# ZnAl2GeC (P3m1): finding the pressure that gives the wanted density of states near the Fermi level

Here we look for a pressure that brings the density of states near the Fermi level of ZnAl2GeC (P3m1) to 0.378 states/eV per atom. The tolerance is 0.004 states/eV per atom. The runs use PBE in VASP 6.6.1. Keep the available settings in mind. They are 0, 4, 8 and 16 GPa, and nothing in between.

At 0 GPa, the first run gives 0.405 states/eV per atom. The first run sat at one end of the settings, and the value was too high. There is nowhere to go but the other way. So the next run uses 4 GPa, which gives 0.379 states/eV per atom. That is within the tolerance, so the search stops here.